Calculations with SevenNet-0 in SevenNet are used to find the biaxial strain in the (0001) plane at which CaHgSO (P6_3mc) has a mean nearest-neighbour distance of 2.328 Å, within 0.001 Å. Calculations can be performed at -1.6, -0.8, 0, +0.8 and +1.6 % only.

The first run, at 0 %, gives 2.333 Å. The result is too high, and because stretching a crystal usually moves its atoms apart, the search moves to −1.6 %. This run gives 2.323 Å. A straight line through the last two runs reaches the target at about −0.80 %. The nearest available setting is −0.8 %, which gives 2.328 Å. The result matches the target 2.328 Å within the tolerance, so no further runs are needed.